Among 12 crystals of space group R32, I looked for one with a minimum direct gap of 3.751 eV to within 0.100 eV, running PBE in VASP on one candidate after the other. Earlier calculations give the mean nearest-neighbour distance for every candidate, listed below.

```
candidate   mean nearest-neighbour distance (Å)
MgGeO3                                   1.9530
LaYAl2O6                                 2.0028
Sc2ZrPbO6                                2.0655
LaLuSc2O6                                2.1269
LuScAl2O6                                1.9395
AlInS3                                   2.4728
LuAlO3                                   2.0074
RbCd2BO3F2                               1.9112
Be2TlBO3F2                               1.6273
GaInS3                                   2.5078
CaZrIn2O6                                2.0823
SrZrFe2O6                                2.0191
```

Among crystals of space group R32, a larger mean nearest-neighbour distance has mostly gone with a smaller minimum direct gap in earlier results, so the next candidate is chosen accordingly.

First up is GaInS3. Its minimum direct gap comes out at 0.372 eV. Since the value falls short, a candidate with a smaller mean nearest-neighbour distance comes next. That is LuScAl2O6 (1.9395 Å), which gives 4.036 eV. From the last two results, the linear estimate is a mean nearest-neighbour distance of about 1.9837 Å. Among those left, LaYAl2O6 is nearest with 2.0028 Å. It gives 4.595 eV. The value for LaYAl2O6 went away from the target despite its mean nearest-neighbour distance, so that property alone does not settle it. The search goes on from here. To bring the value down, the next candidate has a larger mean nearest-neighbour distance: LaLuSc2O6 (2.1269 Å). The result is 3.773 eV. That is within the tolerance, so this crystal is the one being looked for.